### Setting the isotropic strain to reach a chosen volume per atom in SnO (P4/nmm)

For SnO (P4/nmm), we search for the isotropic strain that brings the volume per atom to 15.09 Å³. A result within 0.07 Å³ counts as a match. The method is PBEsol, and the program is the unnamed code. The runs are limited to -3, -2.4, -1.8, -1.2, -0.6 and 0 %.

At -1.2 %, the first run gives 15.60 Å³.

The result was too high, so the setting had to change. From physics, a stretched lattice has more volume per atom. This points to -2.4 %, which gave 15.04 Å³. This is within the tolerance of the target, so the search ends.